## Finding the biaxial strain in the (0001) plane that gives In3AsP2 (P3m1) a chosen mean nearest-neighbour distance

The task is to find the biaxial strain in the (0001) plane at which the mean nearest-neighbour distance of In3AsP2 (P3m1) reaches 2.561 Å, within 0.002 Å. Calculations with PBE+D3 in VASP answer it. Only -2, -1, 0, +1 and +2 % can be used. Other settings are not available for runs.

A first calculation at +1 % gives 2.592 Å.

So far the result is too high. Since stretching a crystal usually moves its atoms apart, the search moves to 0 %. That run gives 2.585 Å.

The change helped but was not enough. A run further on, at -1 %, gives 2.574 Å.

The last two runs suggest, on a straight line, a setting of about -2.2 %. The nearest available one is -2 %. At -2 %, the value is 2.560 Å.

This lies within the tolerance. The search took four runs.